### Dependence of the lattice parameter c of Ga4SbAs2P (Pm) on the share of Ga replaced by In and search for a target value

For Ga4SbAs2P (Pm), the share of Ga replaced by In is sought at which a lattice parameter c of 7.17 Å is obtained, with a tolerance of 0.03 Å. All runs were carried out with PBEsol in VASP 6.6.1. Only the settings 0, 25, 50, 75 and 100 % could be sampled in the runs.

The search is started at 50 %, which yields 7.30 Å. As the value is too high and one run gives no indication of the direction to take, the calculation is repeated at 25 %, yielding 7.18 Å. This result meets the target within the tolerance. The search was accordingly concluded, two runs having been made in all.